At what strain along [010] under uniaxial stress does the band gap of In2TeSe (Cm) reach 0.25 eV, within 0.01 eV? Calculations with LDA in CP2K 2026.2 are used to answer this. All structures used here had first been relaxed with PBE+D3(BJ). Results can be obtained at -2.4, -1.6, -0.8 and 0 % and at no other setting.

The search begins at 0 %, which gives 0.31 eV. At the extreme setting used first, the value was too high. This leaves only the settings on one side to be tried. The run at -1.6 % gives 0.25 eV. That result lies within the tolerance, and the search is complete.